The target was a net spin moment per atom of 0.415 μB, with a tolerance of 0.050 μB, and the candidates were 8 crystals of space group Fmm2. Each run used PBEsol in Quantum ESPRESSO 7.5 and covered a single candidate. The density of states near the Fermi level of each candidate was already known from earlier calculations and is listed below.

| candidate | DOS within 0.2 eV of the Fermi level (states/eV per atom) |
|---|---|
| MnCoNi2B2 | 0.846 |
| MnFeCo2Ni | 1.418 |
| Li2VSe2 | 0.533 |
| MnFe2Co2 | 1.252 |
| MgVAs | 0.983 |
| CoNi2PtB2 | 0.601 |
| CoNi3B2 | 0.698 |
| FeCoNi2B2 | 0.912 |

Among crystals of space group Fmm2, earlier results showed that the net spin moment per atom was mostly larger where the density of states near the Fermi level was higher. The search followed this trend. We began with CoNi3B2 and obtained 0.141 μB. Since the value was below the target, the search moved to a higher density of states near the Fermi level with FeCoNi2B2, at 0.912 states/eV per atom, which gave 0.477 μB. Treating the last two results as lying on a straight line suggested a density of states near the Fermi level of about 0.873 states/eV per atom, so MnCoNi2B2, with 0.846 states/eV per atom, was calculated next, yielding 0.417 μB. This crystal fell within the tolerance, so the search was complete after three runs.